## The band gap of MgO (zinc blende) as a function of volume per atom: locating the target

We want the volume per atom at which the band gap of MgO (zinc blende) comes to 4.50 eV, give or take 0.03 eV, and we are finding it with r2SCAN in the unnamed code. We can carry out the calculations at 11.171, 11.527, 11.884, 12.24 and 12.265 Å³, and at no other settings.

At 11.171 Å³, the starting point, the result is 4.72 eV. A value that is too high from the very end of the range narrows things down to one side. Our next run therefore used 11.884 Å³, and it returned 4.34 eV. The linear estimate from the two most recent runs is about 11.584 Å³, so we went to the nearest available setting, 11.527 Å³. That gives 4.52 eV. This meets the target of 4.50 eV within the tolerance, and the search is finished.